### A search among crystals of space group R-3m that contain gallium for a chosen formation energy

PBEsol calculations in the unnamed plane-wave code, done one candidate at a time, are used to find which of 12 crystals of space group R-3m that contain gallium has a formation energy within 0.0700 eV/atom of −0.5718 eV/atom.

The mean atomic mass of each candidate is already known and is listed below.

```
candidate   mean atomic mass (u)
YScGaInN4                     47
HfZn3Ga3                      83
AlGaAg2O4                     47
GaP                           50
GaIn                          92
Mn2GaCo4Ge                    61
Ga2PCl                        51
Sc2Al3Ga                      40
AlGaCu2O4                     36
GaInSb2                      107
GaInP2                        62
Sc2AlGa3                      54
```

Among crystals of space group R-3m that contain gallium, a higher mean atomic mass has mostly gone with a higher formation energy in earlier results. This guides which candidate to try next. The search begins with GaInP2, for which the formation energy is −0.0364 eV/atom. The result lies above the target, so we pick Sc2Al3Ga, whose mean atomic mass of 40 u is lower. Its result is −0.5284 eV/atom. That is within the tolerance, so the search ends with this crystal.